### Matching a set band gap within a group of crystals of space group Cm that contain oxygen

The task is to find a crystal among 11 crystals of space group Cm that contain oxygen whose band gap is 2.937 eV. A deviation of 0.200 eV is allowed. We calculate one candidate after another with PBE in GPAW. The atomic positions and cells had already been relaxed with LDA. For all candidates, the mean atomic mass is known in advance. It is listed below.

| candidate | mean atomic mass (u) |
|---|---|
| GaInCd3SnO8 | 54.89 |
| In2Cd3SnO8 | 58.11 |
| VCd2AsO7 | 42.06 |
| ScGa2PO7 | 29.76 |
| Mg2TiSn3O10 | 38.29 |
| Mg2Zn3O5 | 32.47 |
| Sc2GaPO7 | 27.51 |
| In2Cd3GeO8 | 54.82 |
| GaInCd3GeO8 | 51.60 |
| Na4SiGeO6 | 24.06 |
| Ga2Cd3SnO8 | 51.67 |

We know something about crystals of space group Cm that contain oxygen from earlier results. When their mean atomic mass rises, their band gap mostly falls. So a candidate with a higher mean atomic mass likely has a smaller band gap.

First comes In2Cd3GeO8. The calculated band gap is 0.408 eV. This is too low. So we pick a crystal with a lower mean atomic mass: Mg2TiSn3O10, with 38.29 u. It gives 2.889 eV. The result is close enough to the target. This crystal is the answer.